## Band gap of AlAsO4 (P3_121) as a function of biaxial strain in the (0001) plane

We seek the biaxial strain in the (0001) plane that brings the band gap of AlAsO4 (P3_121) to 3.88 eV, within 0.01 eV, using PBEsol calculations in VASP. The admissible settings are 0, +1.5, +3 and +4.5 %, and no others.

First result, at +1.5 %, is 3.93 eV. Above the target, with no direction known from a single run. Run 2, at 0 %: 3.97 eV. The linear estimate is about +3.4 %, and the nearest setting available is +3 %. It gives 3.89 eV. This is close enough to the target, and the search ends here after three runs.